Which of these 13 crystals of space group C2/m has a maximum zone-centre phonon frequency without LO shift of 291.9 cm⁻¹, give or take 20.0 cm⁻¹? We go through them one by one, computing the maximum zone-centre phonon frequency without LO shift with PET-OMAD-S in UPET.

Here is the bulk modulus for each candidate, taken from earlier calculations:

```
candidate   bulk modulus (GPa)
Cu6Pt                    164.8
Sc6As2S                   78.6
ZrTa3C4                  283.7
TaAs2                    134.6
VW3Si6Ge2                198.5
TaV2MoC4                 293.8
Ca6InAu                   23.6
CsYAl8                    54.2
Cd2Pb3Te5                 44.5
Na2MgSnSe4                38.2
Pt4SiGe                  203.3
YAl2InN4                 194.6
Pb2SeS                    50.1
```

We lean on earlier results for crystals of space group C2/m here, which show that those with a higher bulk modulus mostly also have a higher maximum zone-centre phonon frequency without LO shift.

1. We start with TaV2MoC4, and its maximum zone-centre phonon frequency without LO shift comes out as 721.9 cm⁻¹.
2. We're above the target, so we pick Sc6As2S, whose bulk modulus of 78.6 GPa is lower. That gives 388.3 cm⁻¹.
3. The value lies above the target. A crystal with a lower bulk modulus should help, so Ca6InAu (23.6 GPa) is next, giving 191.3 cm⁻¹.
4. The linear estimate from the last two results is a bulk modulus of about 51.7 GPa. Of those left, Pb2SeS is nearest, with 50.1 GPa, and it comes out at 193.8 cm⁻¹.
5. We're below the target, so we pick CsYAl8, whose bulk modulus of 54.2 GPa is higher. That gives 367.3 cm⁻¹.

Let me sum up where we are. The rule behind the search, together with the results in hand, narrows the bulk modulus of the crystal we need to the range from 50.1 GPa to 54.2 GPa. None of the remaining untried candidates sits inside it, so the search stops here. The closest value we saw was 367.3 cm⁻¹, and it belongs to CsYAl8.